The question here is which of 12 crystals of space group P4/mmm reaches a density of 8.883 g/cm³, give or take 0.100 g/cm³. We calculated the density one candidate at a time, using PBE in CP2K.

We already have the mean atomic mass for all candidates. It is given in the following table.

| candidate | mean atomic mass (u) |
|---|---|
| Zn2SnPCl3 | 55.3 |
| Mg2ZrHfO6 | 41.4 |
| TaAl6W | 65.8 |
| NiAuSi4 | 61.3 |
| HfVB2 | 62.8 |
| Sr2HfSnO6 | 56.8 |
| TiGe2SnO6 | 40.8 |
| ZnNi | 62.0 |
| TiIrSi2 | 74.1 |
| AlTlH4 | 39.2 |
| ScTaSn2O6 | 55.9 |
| Al3Ni2Rh | 50.2 |

Our choice was guided by earlier results for crystals of space group P4/mmm, where those with a higher mean atomic mass mostly also have a higher density.

First we calculated Zn2SnPCl3: 4.010 g/cm³. The result is too low. TiIrSi2, with a mean atomic mass of 74.1 u, is a candidate with a higher mean atomic mass, and it gives 8.856 g/cm³. Since this is within the tolerance of the target, we can stop here.